This section searches for the pressure at which BaClF (P4/nmm) has a lattice parameter a of 4.37 Å, within 0.01 Å. The runs use r2SCAN in GPAW 26.7.0. The data set covers 0, 1.5, 3 and 4.5 GPa and no intermediate settings.

A first calculation at 0 GPa yields 4.41 Å.

So far the result is too high, and pressure usually shortens the lattice parameters. This points to 1.5 GPa as the next setting. It gives 4.37 Å.

With the target of 4.37 Å met within the tolerance, the search ends.